Finding the biaxial strain in the (100) plane that gives Ta3Ru2 (P4/mmm) a set in-plane stress

The task: find the biaxial strain in the (100) plane that gives Ta3Ru2 (P4/mmm) an in-plane stress of -1.7 GPa, within 0.2 GPa. We calculate with PET-MAD-S 1.6 in UPET. We can run the calculation only at -1, -0.5, +0.5 and +1 %.

The search starts at -0.5 %, with a result of -0.8 GPa.

Physics points the way here: more stretching needs more tensile stress. With the value too high, we pick -1 %. The result is -1.7 GPa.

That is close enough to -1.7 GPa, and we stop here after two runs.